At which biaxial strain in the (0001) plane does the effective hole mass of W2Mo2Se5S3 (P3m1) come to 1.238 mₑ, within 0.020 mₑ? Calculations with PBE+D3(BJ) in VASP 6.6.1 answer this. You may choose from -3, -2, -1 and 0 %, and no other settings are possible.

The search begins at 0 %, which gives 0.933 mₑ. Since the starting setting was an extreme one and its result came out too low, the search can only move in one direction. Trying -2 % gives 1.230 mₑ. That is close enough to 1.238 mₑ to lie within the tolerance, so the search stops after two runs.